At which strain along [110] under uniaxial stress does Ba2IClF2 (P4mm) attain a volume per atom of 26.12 Å³ (tolerance 0.01 Å³)? This is addressed with PBEsol calculations performed in the unnamed plane-wave code. Calculations are available only at the following settings: -1, -0.5, 0, +0.5 and +1 %.

The search starts at 0 %, giving 26.16 Å³.
The result so far is too high. Given that stretching a crystal usually gives it more volume, −1 % is chosen next and yields 26.08 Å³.
Taking the last two results as linear gives about −0.50 % for the target. The nearest available setting is −0.5 %, with 26.12 Å³.
This agrees with the target within the tolerance. The search ends after three runs.